HgSe (zinc blende): determination of the share of Hg replaced by Zn required for a specified Debye temperature

We require the share of Hg replaced by Zn that brings the Debye temperature of HgSe (zinc blende) to 203.74 K (tolerance 5.00 K). Runs were made with LAMMPS at the Stillinger-Weber level. Only the settings 0, 25, 50, 75 and 100 % are available for calculation.

The initial run was made at 0 % and gave 165.93 K. The first result, taken at the end of the range, falls short of the target. That leaves settings on one side only, and 25 % is tried next, giving 185.62 K. Drawing a straight line through the two most recent results puts the target near 48 %. At 50 %, the closest available setting, the result is 202.54 K. The result is within tolerance of the target of 203.74 K, and the search closes here.